**Screening of crystals that contain oxygen by mean nearest-neighbour distance**

This search looked among 11 crystals that contain oxygen for one with a mean nearest-neighbour distance of 2.2065 Å, within 0.0200 Å, calculating one candidate after another with PBE in VASP. The candidates, with their mean atomic mass as already known:

```
candidate           mean atomic mass (u)
Mg2ZnCdCu2O6 (Cm)                     37
Mg2ZnCd3O6 (C2/m)                     46
BaSrMnSnO6 (P3m1)                     49
GdAlGa2O6 (Cm)                        42
KScTi2O6 (Pmm2)                       28
Li2NbSbO6 (R3)                        32
ZnH2SeO5 (C2/c)                       25
La2YGaO6 (R-3)                        53
Ba2TaInO6 (P4/mmm)                    67
KNaNbSbO6 (F-43m)                     37
Ti2O3 (R-3m)                          29
```

For crystals that contain oxygen, a higher mean atomic mass had mostly gone with a larger mean nearest-neighbour distance in earlier results, and this was used to decide which candidate to try. The calculation for Li2NbSbO6, taken first, gave 1.9771 Å. Being too low, the result pointed to a higher mean atomic mass. Mg2ZnCd3O6 (46 u) was calculated next and gave 2.2195 Å. The crystal sought had been found, after two runs.